# Search over strain along [0001] under uniaxial stress for a chosen maximum zone-centre phonon frequency without LO shift of YAl2GaN4 (P3m1)

At what strain along [0001] under uniaxial stress does the maximum zone-centre phonon frequency without LO shift of YAl2GaN4 (P3m1) come to 792 cm⁻¹ within 1 cm⁻¹? I determined this with PBE calculations in VASP. The available runs cover -3, -2, -1 and 0 % and nothing in between.

At −2 % the result is 798 cm⁻¹.
Since the result is too high and one point gives no direction, I add a run at −3 %. It gives 804 cm⁻¹.
A straight line through the last two runs reaches the target at about −1.0 %. The nearest setting available is −1 %, which gives 792 cm⁻¹.
This result meets the target within the tolerance, and three runs were enough.